Among 14 crystals that contain arsenic, the search looks for one with a minimum direct gap of 0.474 eV (within 0.050 eV). Each candidate is calculated separately with PBE in SIESTA 5.4.2. The calculations use structures that had first been relaxed with PBEsol. Below, the candidates are listed with their mean atomic mass, which did not need to be calculated for the search.

| candidate | mean atomic mass (u) |
|---|---|
| AlGaAsP (Pmc2_1) | 50.7 |
| Al3In2As5 (I-4m2) | 68.5 |
| AlGa2SbAs2 (Pmn2_1) | 73.0 |
| Al4GaAs5 (Imm2) | 55.2 |
| In2AsP (P3m1) | 83.9 |
| Al3In2As5 (R3m) | 68.5 |
| RuAs2 (Pnnm) | 83.6 |
| In2AsP (R3m) | 83.9 |
| Al6AsP5 (Pm) | 32.6 |
| AlGaIn2As4 (Pmm2) | 78.3 |
| Al3Ga2As4P (I-4m2) | 55.1 |
| Ga3In2As3P2 (Cm) | 72.6 |
| Al4SbAs3 (R3m) | 56.8 |
| AlGa4SbAs4 (Cm) | 72.7 |

Within crystals that contain arsenic, previous results show an opposite trend between the two properties: as the mean atomic mass increases, the minimum direct gap mostly decreases. The next candidate is chosen with this in mind.

The first candidate is Al6AsP5, and its minimum direct gap comes out as 1.452 eV.

To bring the result down, the search picks a crystal with a higher mean atomic mass: Al3In2As5 (I-4m2) (68.5 u). It gives 1.098 eV.

That is above the target. The next candidate therefore has a higher mean atomic mass: In2AsP (P3m1), at 83.9 u, which gives 0.234 eV.

By a linear estimate from the last two results, the target corresponds to a mean atomic mass near 79.6 u. The closest remaining candidate is AlGaIn2As4 (78.3 u), which yields 0.446 eV.

With this result the search is complete. It took four runs in total.